We look for a density of states near the Fermi level of 1.194 states/eV per atom, to within 0.030 states/eV per atom, among 15 films that contain lanthanum, calculating the candidates one by one with PBE in the unnamed code.

The following table summarises what earlier calculations tell us about the mean nearest-neighbour distance of each candidate.

\begin{tabular}{lrrr}
\hline
candidate & crystal structure & film & mean nearest-neighbour distance (Å) \\
\hline
LaI(11-20) & NiAs type & 6.0 Å & 3.2836 \\
LaGeSn(100) & I-4m2 & 4.3 Å & 2.8488 \\
La2ScWTe2(100) & – & 9 Å, W at the surface & 2.8516 \\
LaSiGe(100) & I-4m2 & 8.6 Å & 2.6681 \\
LaMn2Si2(101) & I4/mmm & 11.3 Å & 2.4995 \\
LaC2(110) & I4/mmm & 16.8 Å & 1.7442 \\
La2ScNbTe2(100) & – & 9 Å, Nb at the surface & 2.9238 \\
La2AlGa3Ni2(100) & Cmmm & 8.5 Å & 2.5949 \\
LaCu2Si2(100) & I4/mmm & 8.3 Å & 2.5291 \\
La2CoRuO6(010) & P2\_1/c & 8.6 Å & 2.0590 \\
La3ScGe3(11-20) & P-6m2 & 4.7 Å & 2.8514 \\
LaNi2SiSn(100) & I4mm & 4.3 Å & 2.4146 \\
La2Sn(10-10) & P6\_3/mmc & 19.7 Å & 3.1847 \\
La3Ce2C10(110) & – & 14 Å, Ce at the surface & 1.7463 \\
La2ScFeO6(11-20) & P-6m2 & 5.7 Å & 2.0194 \\
\hline
\end{tabular}

To choose the next candidate, we rely on a trend seen in earlier results for films that contain lanthanum: a larger mean nearest-neighbour distance mostly comes with a higher density of states near the Fermi level.

We start with La2ScWTe2(100), which gives 0.718 states/eV per atom. The result is below the target, so we pick a crystal with a larger mean nearest-neighbour distance. LaI(11-20), at 3.2836 Å, gives 1.315 states/eV per atom. From the last two results, a straight line reaches the target at a mean nearest-neighbour distance of about 3.1960 Å. We take La2Sn(10-10) (3.1847 Å), the nearest remaining candidate, and get 1.215 states/eV per atom. Its value matches the target of 1.194 states/eV per atom within the tolerance, so this is the crystal the search was meant to find.